Reaching a target mean nearest-neighbour distance in Ti2Al12WMo (I4/mmm) by adjusting the biaxial strain in the (001) plane

Which biaxial strain in the (001) plane gives Ti2Al12WMo (I4/mmm) a mean nearest-neighbour distance of 2.6627 Å, within 0.0040 Å? Calculations with CHGNet 0.3.0, carried out in the chgnet package, settle this. Calculations are available only at -3, -2, -1 and 0 %.

At 0 %, the first calculation gives 2.7143 Å.

The value so far is too high. It is known that stretching a crystal usually moves its atoms apart. The next run therefore uses −2 %, which gives 2.6636 Å. This meets the target of 2.6627 Å within the tolerance. Two runs were needed in total.